### Adjusting strain along [0001] under uniaxial stress to obtain a given uniaxial stress for BaGa2H2 (P-3m1)

The aim is to find, by calculation with PET-MAD-S 1.6 in UPET, the strain along [0001] under uniaxial stress for which the uniaxial stress of BaGa2H2 (P-3m1) equals -1.589 GPa within 0.200 GPa. Calculations are available at -3, -1.5, +1.5 and +3 % and at no other settings.

The first run, at -1.5 %, gives -0.820 GPa. With the current result too high, the next step follows from the fact that more stretching needs more tensile stress. That step is -3 %, and its value is -1.675 GPa. With this result inside the tolerance, the search stops here, having taken two runs.